### Lattice parameter c of AlBAsN (R3m) as a function of pressure

At which pressure does the lattice parameter c of AlBAsN (R3m) come to 16.3593 Å, within 0.0100 Å? Runs with PET-OMat-S in UPET 0.3.1 were made to find out. Runs were possible only at the following settings: 0, 2, 4 and 6 GPa.

The first run, at 6 GPa, gave 16.1400 Å. The next setting, 2 GPa, was chosen on the side indicated by the fact that pressure usually shortens the lattice parameters, as the value so far was too low. It gave 16.2799 Å. A straight line through the last two runs reached the target at about −0.3 GPa. The nearest setting available, 0 GPa, gave 16.3563 Å. The value lay within the tolerance, which ended the search.